This section shows how to search a set of 9 films that contain gallium for an electron affinity of 3.922 eV, within 0.020 eV. The electron affinity of each candidate is calculated in turn with PBE in the unnamed plane-wave code.

Earlier calculations have already given the band gap of every candidate. These values are collected in the following table.

```json
[
  {"candidate": "GaIn2As3(11-20)", "crystal structure": "–", "film": "11 Å, As at the surface", "band gap (eV)": 0.661},
  {"candidate": "AlGaBAs3(11-20)", "crystal structure": "P3m1", "film": "3.8 Å", "band gap (eV)": 1.611},
  {"candidate": "GaAlSb2(11-20)", "crystal structure": "R3m", "film": "11.0 Å", "band gap (eV)": 0.599},
  {"candidate": "Ga2Ag2TeS3(110)", "crystal structure": "–", "film": "8 Å, Te at the surface", "band gap (eV)": 1.668},
  {"candidate": "Ga2SbP(11-20)", "crystal structure": "R3m", "film": "8.3 Å", "band gap (eV)": 0.932},
  {"candidate": "Al3Ga3Sb2As4(010)", "crystal structure": "Cm", "film": "18.8 Å", "band gap (eV)": 0.643},
  {"candidate": "Ga4SbAsP2(11-20)", "crystal structure": "R3m", "film": "10.2 Å", "band gap (eV)": 0.702},
  {"candidate": "AlGaPN(11-20)", "crystal structure": "R3m", "film": "8.7 Å", "band gap (eV)": 0.272},
  {"candidate": "Al3GaInAs5(11-20)", "crystal structure": "R3m", "film": "6.2 Å", "band gap (eV)": 0.397}
]
```

It helps to know a trend seen in earlier results for films that contain gallium: a larger band gap usually comes with a smaller electron affinity. We rely on this trend when picking candidates. Our starting candidate is Al3GaInAs5(11-20), whose electron affinity is found to be 4.804 eV. We are above the target, so we look for a larger band gap. The choice falls on Ga2Ag2TeS3(110), with 1.668 eV, which gives 3.868 eV. The last two results define a straight line, which reaches the target at a band gap of approximately 1.595 eV. The remaining candidate nearest to this is AlGaBAs3(11-20), with 1.611 eV, and it gives 3.872 eV. Because this is too low, the next run is for Ga2SbP(11-20), a crystal with a smaller band gap (0.932 eV). It yields 3.927 eV. This crystal meets the target within the tolerance, which concludes the search.